# Selection by defect formation energy from germanium vacancies

Candidates are taken from 12 germanium vacancies and calculated one by one with Quantum ESPRESSO at the PBE level, until one has a defect formation energy within 0.30 eV of 9.90 eV.

Values of the outward shift of the neighbours, known from earlier calculations, are:

| candidate | crystal structure | defect | mean outward shift of neighbours (Å) |
|---|---|---|---|
| SiGe4Sn3 | P3m1 | Ge vacancy (next to 3 Ge and 1 Si), cell of 31 atoms | -0.3 |
| Si5Ge2 | R3m | Ge vacancy (site 3 of 4), cell of 41 atoms | -0.3 |
| Ge4TeSe2S | R3m | Ge vacancy (site 4 of 4), cell of 31 atoms | 0.1 |
| RuGe | P2_13 | Ge vacancy, cell of 31 atoms | -0.1 |
| Si3Ge4Sn | R3m | Ge vacancy (site 6 of 8), cell of 47 atoms | -0.6 |
| HfGeO4 | Cmmm | Ge vacancy, cell of 23 atoms | 0.3 |
| Si4GeC3 | P-43m | Ge vacancy, cell of 31 atoms | -0.1 |
| Si2GeN4 | Pm | Ge vacancy (site 2 of 2), cell of 27 atoms | 0.0 |
| GeO2 | Pa-3 | Ge vacancy, cell of 23 atoms | 0.2 |
| ScAuGe | P6_3mc | Ge vacancy, cell of 35 atoms | -0.1 |
| ZnGeO3 | R-3 | Ge vacancy, cell of 39 atoms | 0.2 |
| Si3Ge3N8 | R3 | Ge vacancy, cell of 27 atoms | 0.0 |

In earlier results for germanium vacancies, outward shift of the neighbours and defect formation energy mostly rise together: a larger outward shift of the neighbours means a higher defect formation energy. This informs which candidate is tried.

The Ge vacancy in Si3Ge3N8 is calculated first. Result: 7.76 eV. Below target. A candidate with a larger outward shift of the neighbours is taken: the Ge vacancy in GeO2, outward shift of the neighbours = 0.2 Å, giving 5.01 eV. For the Ge vacancy in GeO2, the deviation from the target increased despite the trend in outward shift of the neighbours. The rule of thumb does not hold in every case. Since the value is below the target, the Ge vacancy in HfGeO4 is chosen for its larger outward shift of the neighbours (0.3 Å). Result: 10.10 eV. The crystal sought has been found, after three runs.